Which of 13 films that contain arsenic has an electron affinity of 3.10 eV, within 0.05 eV? The electron affinity is calculated with LDA in SIESTA, one candidate at a time. Structures were relaxed beforehand with r2SCAN.

For each candidate, the band gap from earlier calculations is as follows.

| candidate | crystal structure | film | band gap (eV) |
|---|---|---|---|
| GaIn2AsP2(010) | Cc | 12.3 Å | 1.060 |
| AlGaSbAs(11-20) | P3m1 | 4.2 Å | 1.617 |
| AlGa2SbAs2(11-20) | P3m1 | 6.2 Å | 0.253 |
| Al3Ga2As5(11-20) | R3m | 6.0 Å | 0.356 |
| CuSiAsS(11-20) | R3m | 3.8 Å | 1.334 |
| KNa2AsO4(100) | I-42m | 11.5 Å | 3.179 |
| CuAsS(010) | Pnma | 5.6 Å | 0.938 |
| Ga2In3As3P2(11-20) | R3m | 8.2 Å | 1.181 |
| BaCd2As2(10-11) | P-3m1 | 10.4 Å | 0.371 |
| Ga2In3As5(11-20) | R3m | 4.2 Å | 1.603 |
| In2SbAs(11-20) | P3m1 | 4.4 Å | 1.586 |
| Al5SbAs3P(11-20) | R3m | 4.0 Å | 1.951 |
| Al2Ga3Sb4As(100) | Imm2 | 4.3 Å | 0.854 |

The choice is guided by earlier results for films that contain arsenic: where the band gap is larger, the electron affinity is mostly smaller. The first candidate is BaCd2As2(10-11). Its electron affinity comes out at 4.13 eV. That is too high, so a crystal with a larger band gap is next: Al5SbAs3P(11-20), at 1.951 eV. It gives 3.70 eV. Too high, so next is KNa2AsO4(100), with its larger band gap (3.179 eV). It comes out at 3.09 eV. With this result the search is complete: this crystal meets 3.10 eV.